# Determination of the biaxial strain in the (001) plane at which SiGe3 (C2/m) attains a target mean nearest-neighbour distance

For SiGe3 (C2/m), the biaxial strain in the (001) plane giving a mean nearest-neighbour distance of 2.415 Å, with a tolerance of 0.002 Å, was searched for. The calculations were carried out at the PBE level using VASP 6.6.1. Calculations can be performed only at the following settings: -3, -2, -1 and 0 %.

At 0 %, a value of 2.445 Å was obtained in the first run. So far the result is too high. It is known that stretching a crystal usually moves its atoms apart. Accordingly, -1 % is chosen as the next setting, and 2.435 Å is obtained. The last two results, joined by a straight line, place the target at about -3.0 %. At -3 %, the nearest setting available, 2.414 Å was obtained. This lies within the tolerance, and the search is ended.